### Setting the pressure to obtain a given lattice parameter c for BN (P6_3/mmc)

We ask at which pressure the lattice parameter c of BN (P6_3/mmc) reaches 5.8867 Å within 0.0600 Å, and answer this with GFN1-xTB calculations in tblite. We compute this quantity only at 0, 1.5, 3 and 6 GPa.

The first run, at 0 GPa, gives 6.7643 Å. Because pressure usually shortens the lattice parameters and the present value is too high, we choose 3 GPa as the next setting. It gives 5.9911 Å.

Moving further, to 6 GPa, gives 5.6978 Å, as the previous step went the right way but stopped short of the target. The neighbouring settings 3 GPa and 6 GPa bracket the target of 5.8867 Å, yet both results lie outside the tolerance. Setting 3 GPa comes closest at 5.9911 Å. Linear interpolation between the two places the target near 4.1 GPa.

The complete set of runs, in the order we ran them, is as follows.

| pressure (GPa) | c (Å) |
|---|---|
| 0 | 6.7643 |
| 3 | 5.9911 |
| 6 | 5.6978 |